We sought, among 14 crystals of three elements, a crystal with a minimum direct gap of 2.345 eV to within 0.100 eV. Candidates were calculated one after another with PBEsol using VASP.

The formation energy of each candidate, known from earlier calculations, is listed in the following table.

\begin{tabular}{lr}
\hline
candidate & formation energy (eV/atom) \\
\hline
NbAg3Se4 (P-43m) & -0.386 \\
Sn2CO6 (C222) & -1.130 \\
YAlO3 (cubic perovskite) & -3.343 \\
CsPbBr3 (Amm2) & -1.419 \\
La5ScO9 (R3) & -3.500 \\
CsScI4 (Cmmm) & -1.478 \\
SnPb4Te5 (R-3m) & -0.357 \\
NbCuS3 (R3c) & -0.613 \\
KIn2Cl3 (Immm) & -1.160 \\
ZrHfS4 (Cmmm) & -1.478 \\
Ag2PbS2 (P-3m1) & -0.223 \\
Ca3Te2Se (P-6m2) & -1.694 \\
Li2HCl (R-3m) & -1.070 \\
Cd3SeS2 (Imm2) & -0.596 \\
\hline
\end{tabular}

Earlier results for crystals of three elements show that those with a higher formation energy mostly have a smaller minimum direct gap. This trend was used to guide the choice among the candidates.

The first candidate, SnPb4Te5, gives a minimum direct gap of 0.475 eV. As the result falls short of the target, we turned to a crystal with a lower formation energy, namely CsScI4 (-1.478 eV/atom), which yields 1.592 eV. To raise the result, we selected a crystal with a lower formation energy: Ca3Te2Se, at -1.694 eV/atom. Its calculation yields 2.390 eV. The target is met by Ca3Te2Se, which gives 2.390 eV.